Here the aim is to adjust the strain along [001] under uniaxial stress until the minimum direct gap of Zn2Cd3Se2S3 (Cm) comes within 0.01 eV of 1.45 eV. Each run is a calculation with r2SCAN in VASP. The available settings are limited to 0, +0.75, +1.5 and +2.25 %, and the answer must be sought among these.

The first run, at 0 %, gives 1.52 eV. Since the first run sat at the edge of the available settings and its value was too high, the remaining settings all lie on one side. Of these, +0.75 % is tried next and gives 1.49 eV. The last two runs define a straight line, which crosses the target at approximately +1.75 %. At the nearest available setting, +1.5 %, we obtain 1.45 eV. The value agrees with the target of 1.45 eV within the tolerance, which concludes the search after three runs.